### Adjusting the biaxial strain in the (001) plane to obtain the required density of states near the Fermi level in TiW (Cmmm)

The question addressed here is which biaxial strain in the (001) plane gives TiW (Cmmm) a density of states near the Fermi level of 1.27 states/eV per atom, to within 0.01 states/eV per atom. Runs are carried out with PBEsol in VASP. It should be borne in mind that the workflow permits runs at -2, -1, 0, +1 and +2 % alone.

At 0 %, the starting point, the result is 1.35 states/eV per atom. That is too high, but which way to go is not yet known from one run. A trial at +2 % gives 1.27 states/eV per atom. This falls within tolerance, so the search is complete after two runs.